**Value of biaxial strain in its plane giving a required film height for ScGe2SbS5 (single layer)**

Which biaxial strain in its plane gives ScGe2SbS5 (single layer) a film height of 12.437 Å, within 0.008 Å? This is determined with PBE in VASP 6.6.1. The available settings are limited to 0, +0.5, +1 and +1.5 %.

The search starts at 0 %, with a result of 12.488 Å. Because the first run, at the end of the range, already came out too high, the search moves to the remaining side and continues with +0.5 %: 12.432 Å. The result is within the tolerance, and the search stops.